The aim here is a formation energy of -0.821 eV/atom for Na2S3 (Cmc2_1), to within 0.006 eV/atom, by adjusting the share of S replaced by Se. Each trial is a calculation with PET-OMat-S+D3(BJ) in UPET. The calculations can only be carried out at a fixed set of settings, namely 0, 16.7, 66.7, 83.3 and 100 %.

The first run, at 66.7 %, gives -0.700 eV/atom.

That is too high, and a single run does not show which way to move, so a second run is made at 16.7 %. It gives -0.802 eV/atom.

Following a straight line through the latest two runs leads to roughly 7 %. At 0 %, the closest setting, the value is -0.822 eV/atom.

This is close enough to the target of -0.821 eV/atom, so the search stops after three runs.